# The shear modulus of crystals of space group P3m1: selection of a crystal with the wanted value

Sought is the crystal among 14 crystals of space group P3m1 with a shear modulus of 110 GPa, within 7 GPa. The shear modulus is calculated one candidate at a time with PET-OMat-S in UPET 0.3.1. Values of volume per atom already calculated for the candidates are collected in the following table.

\begin{tabular}{lr}
\hline
candidate & volume per atom (Å³) \\
\hline
VSi5C6 & 10.684 \\
Al2Ga3In3P8 & 22.900 \\
Al3NiAg & 15.677 \\
SiPb3Se & 30.995 \\
TaW2CN2 & 10.684 \\
Cr3Al2WC2 & 11.798 \\
Mg2HgSeS2 & 25.603 \\
NbCrW2N4 & 10.084 \\
Zn3HgTe3S & 28.877 \\
Cu3AgPt2 & 14.183 \\
Zn2HgTe3 & 31.912 \\
Si3GeSn2 & 25.918 \\
FeCo2Ni & 11.002 \\
Cd2AsCl & 31.235 \\
\hline
\end{tabular}

The choice is guided by a trend seen in earlier results for crystals of space group P3m1: as the volume per atom rises, the shear modulus mostly falls.

The search starts with Zn3HgTe3S, for which 17 GPa is obtained. Too low. A smaller volume per atom is chosen next, that of Al3NiAg (15.677 Å³), which yields 63 GPa. Since the value is too low, NbCrW2N4 is calculated next for its smaller volume per atom of 10.084 Å³. The result is 174 GPa. From a straight line through the two latest results, a volume per atom of about 13.309 Å³ is expected. Of the remaining crystals, Cu3AgPt2 (14.183 Å³) is nearest, giving 60 GPa. A linear estimate from the last two results places the target near a volume per atom of 12.385 Å³. The closest remaining candidate, Cr3Al2WC2 at 11.798 Å³, yields 110 GPa. This matches 110 GPa within the tolerance, so the search is concluded with this crystal.